The aim is to find, among 13 films that contain tellurium, a crystal whose ionisation energy is 5.558 eV within 0.040 eV. We use PBEsol in Quantum ESPRESSO and calculate one candidate at a time. The table below lists the mean nearest-neighbour distance of each candidate, taken from earlier calculations.

| candidate | crystal structure | film | mean nearest-neighbour distance (Å) |
|---|---|---|---|
| Cd5Te2SeS2(11-20) | R3m | 8.7 Å | 2.593 |
| Cd2Hg2Te3Se(11-20) | P3m1 | 9.1 Å | 2.711 |
| BaTe(110) | rock salt | 4.9 Å | 3.281 |
| Cd5Te4Se(100) | I-4m2 | 9.1 Å | 2.723 |
| CaTe(110) | rock salt | 8.9 Å | 3.046 |
| LiScTe2(11-20) | R3m | 9.2 Å | 2.756 |
| GaAgTe2(110) | I-42d | 11.1 Å | 2.628 |
| CdAg2SiTe4(100) | I-42m | 9.4 Å | 2.602 |
| MgZnTe2(11-20) | R3m | 6.6 Å | 2.637 |
| Cd2TeSe(11-20) | R3m | 8.9 Å | 2.643 |
| Hg3Te2S(11-20) | P3m1 | 6.7 Å | 2.643 |
| Sc2GeTe3Se(100) | Imm2 | 11.4 Å | 2.676 |
| Cd4HgTe5(100) | Imm2 | 6.9 Å | 2.776 |

Earlier results for films that contain tellurium show that those with a larger mean nearest-neighbour distance mostly have a lower ionisation energy. This guides the choice of candidates.

1. For BaTe(110), the first candidate, the ionisation energy is 4.441 eV.
2. Too low, so we pick a smaller mean nearest-neighbour distance. For Sc2GeTe3Se(100), with 2.676 Å, we get 4.742 eV.
3. That falls short. A crystal with a smaller mean nearest-neighbour distance is next, namely Cd5Te2SeS2(11-20) at 2.593 Å, giving 5.542 eV.

The search ends here, since this crystal is the one sought.